At what pressure does the lattice parameter c of HgCdTe2 (P-4m2) reach 6.305 Å, to within 0.008 Å? This question is addressed here by calculations with Stillinger-Weber in LAMMPS 22 Jul 2025. The set of settings at which calculations were possible is limited to 0, 1, 2, 3 and 4 GPa.

The search begins at 0 GPa, where the value obtained is 6.467 Å. Given that the present result is too high, and given that pressure usually shortens the lattice parameters, the appropriate next setting is 1 GPa. It gives 6.418 Å.

On a linear estimate from the last two points, the target should be reached at roughly 3.3 GPa. At 3 GPa, the nearest setting available, the calculation gives 6.330 Å. The last two results, joined by a straight line, indicate a setting of about 3.6 GPa. The next run uses the closest available value, 4 GPa, and gives 6.290 Å. No setting satisfies the requirement. The target, 6.305 Å, falls between the results obtained with the neighbouring settings 3 GPa and 4 GPa, and neither is within the tolerance. Setting 4 GPa comes nearest, with 6.290 Å. Interpolating linearly between the two gives approximately 3.6 GPa.